Looking through crystals that contain sodium for a crystal with a given density

Using the unnamed code with PBEsol, we go through 9 crystals that contain sodium, one at a time, to find a density of 4.683 g/cm³ within 0.200 g/cm³. For every candidate, the mean atomic mass is already known and listed here.

| candidate | structure | mean atomic mass (u) |
|---|---|---|
| Na2Al2SeS3 | C2 | 34.39 |
| NaGaTe2 | I4/mcm | 86.98 |
| NaLiC2 | Imm2 | 13.49 |
| Na2AgAuTeSe | Pmm2 | 92.90 |
| Na2ZnHgAs2 | P-4m2 | 76.97 |
| Na3LiNb4O12 | C2 | 31.98 |
| Na4AgAu3Te2Se2 | Fmm2 | 100.32 |
| NaLi5CdBr8 | Immm | 53.96 |
| NaNi4Sb12 | Im-3 | 101.11 |

Among crystals that contain sodium, a higher mean atomic mass has mostly gone with a higher density in earlier results, which helps us decide what to try. We start with Na2Al2SeS3, whose density comes out as 2.474 g/cm³. We need to go up, so we try a higher mean atomic mass: Na2ZnHgAs2 at 76.97 u, which gives 5.872 g/cm³. The last two results, joined by a straight line, call for a mean atomic mass of about 62.07 u. We take NaLi5CdBr8, the nearest remaining match at 53.96 u, and get 3.964 g/cm³. This search ends without a hit. The guiding rule, together with the three runs made, suggests a mean atomic mass somewhere from 53.96 u to 76.97 u, yet every candidate left to try sits outside that range. The nearest value came from NaLi5CdBr8, at 3.964 g/cm³.